Calculations with r2SCAN in the unnamed plane-wave code were used to determine at which pressure the mean nearest-neighbour distance of Ba2LaRuO6 (P-1) comes to 2.138 Å, within 0.003 Å. Runs are available at 0, 4, 8 and 16 GPa and at no other settings, which means the setting in question can only be one of these.

The search begins at 0 GPa, where the result is 2.159 Å. It is known that pressure usually brings the atoms closer together. With the current value too high, this pointed the search toward 8 GPa, and the run there gave 2.121 Å. A linear estimate from the last two results places the target near 4.4 GPa. The closest setting available is 4 GPa, where the value is 2.139 Å. After three runs, the setting 4 GPa gives 2.139 Å and thus meets the target of 2.138 Å.